The target was a volume per atom of 12.7 Å³, with a tolerance of 0.7 Å³, and the candidates were 10 crystals that contain beryllium. Each run used PBE in VASP 6.6.1 and covered a single candidate. The table below listed the candidates with their mean atomic mass, which was known before the search began.

| candidate | structure | mean atomic mass (u) |
|---|---|---|
| Mg2BeS3 | Pmmm | 26 |
| BeGeSb2 | P-4m2 | 81 |
| BaBe5H10 | P1 | 12 |
| BeTeS4 | P4mm | 44 |
| BeN | R3m | 12 |
| Be4Se | Pm-3m | 23 |
| MgBeTe3 | P4/mmm | 83 |
| Be4Se3 | Cmmm | 39 |
| Be3SbN | Pm-3m | 33 |
| Be4TeSe3 | P2_1 | 50 |

The choice was guided by earlier results for crystals that contain beryllium: among them, a higher mean atomic mass mostly came with a larger volume per atom.

The search started with BaBe5H10. Its volume per atom was 9.3 Å³.

The last value fell short of the target, so Be4Se, with its higher mean atomic mass of 23 u, was calculated next, giving 12.4 Å³.

This crystal met the target within the tolerance, and the search ended after two runs.